# A target density for LiAg3 (Cu3Au type): search over the share of Ag replaced by In

The task is set for LiAg3 (Cu3Au type). At which share of Ag replaced by In does its density come to 6.791 g/cm³, within 0.100 g/cm³? Calculations with r2SCAN in the unnamed plane-wave code are used to answer this. No settings other than 0, 66.7, 83.3 and 100 % can be used for the runs.

The starting point is 66.7 %. There, 7.164 g/cm³ is found.

The value is too high. Which way to go cannot be told from one run. A second run at 83.3 % gives 6.759 g/cm³. The tolerance is met, so no further runs are needed.